**Exercise: adjusting the pressure to set the mean nearest-neighbour distance of BeSO4 (I-4)**

For BeSO4 (I-4), which pressure gives a mean nearest-neighbour distance of 1.4949 Å, to within 0.0006 Å? Calculations with r2SCAN, run in GPAW, will tell us. The runs are restricted to 0, 4, 8, 12 and 16 GPa, and no other settings can be used.

At 0 GPa, the first calculation gives 1.5022 Å. At this stage the value is too high. We know that pressure usually brings the atoms closer together, so we move to 8 GPa and obtain 1.4951 Å. As this falls within the tolerance, we stop the search, having made two runs in total.